Calculations with rev-vdW-DF2 in VASP 6.6.1 are used to find, among 13 crystals that contain fluorine, a crystal with a formation energy of −2.011 eV/atom, within 0.100 eV/atom. The candidates are treated one at a time.

Previous calculations have established the volume per atom of each candidate. The table below presents these values.

| candidate | structure | volume per atom (Å³) |
|---|---|---|
| PtAsF | P3m1 | 16.73 |
| ScCuH2F2 | R3m | 12.28 |
| AgBiNF | P3m1 | 18.69 |
| Ge2NF | Pmn2_1 | 14.69 |
| GeF2 | rutile | 15.84 |
| GeF2 | fluorite | 13.84 |
| MgPbF4 | Pmn2_1 | 13.09 |
| Ga2SbF | P-6m2 | 24.92 |
| Co2OF2 | C2/m | 14.25 |
| Li2Mg3F8 | R-3m | 11.38 |
| CuBiNF | R3m | 14.57 |
| Co3Ag2F8 | R-3m | 14.15 |
| CrFeBr3F3 | R3 | 20.21 |

The choice of candidates draws on earlier results for crystals that contain fluorine, which indicate that a larger volume per atom mostly goes together with a higher formation energy.

For Co2OF2, the first crystal considered, the formation energy comes out as −1.106 eV/atom.

The result is above the target, which points to a crystal with a smaller volume per atom. For Li2Mg3F8, with a volume per atom of 11.38 Å³, the value obtained is −3.449 eV/atom.

Drawing a straight line through the two most recent results, the target corresponds to a volume per atom of roughly 13.14 Å³. Among the candidates left, MgPbF4, with 13.09 Å³, lies closest, and its calculation gives −2.947 eV/atom.

The result is below the target, which points to a crystal with a larger volume per atom. For Co3Ag2F8, with a volume per atom of 14.15 Å³, the value obtained is −1.497 eV/atom.

The straight line defined by the last two results reaches the target at a volume per atom of approximately 13.77 Å³. The next calculation is therefore made for GeF2 (fluorite), whose volume per atom of 13.84 Å³ is closest, and gives −2.029 eV/atom.

The result matches the target of −2.011 eV/atom within the tolerance, so this crystal is identified as the one sought.